For TaN (P-62m), the aim is to find the biaxial strain in the (0001) plane at which the mean nearest-neighbour distance comes to 2.0295 Å within 0.0020 Å. Calculations with LDA, carried out in SIESTA, settle the matter. It should be kept in mind that the available settings are restricted to -3, -2, -1 and 0 %, and no calculation can be performed between or beyond them.

Starting at 0 %, one obtains 2.0641 Å. It is known that stretching a crystal usually moves its atoms apart. With the current value too high, this fixes the side on which the search must continue, and the run with −2 % returned 2.0414 Å.

A straight line through the last two runs reaches the target at about −3.0 %. The nearest available setting is −3 %, which gives 2.0308 Å. The result falls within the tolerance of the target, and the search is complete after three runs.

All of these calculations are gathered in the table that follows, in the order in which they were performed.

```json
[
  {"strain (%)": 0, "mean nearest-neighbour distance (Å)": 2.0641},
  {"strain (%)": -2, "mean nearest-neighbour distance (Å)": 2.0414},
  {"strain (%)": -3, "mean nearest-neighbour distance (Å)": 2.0308}
]
```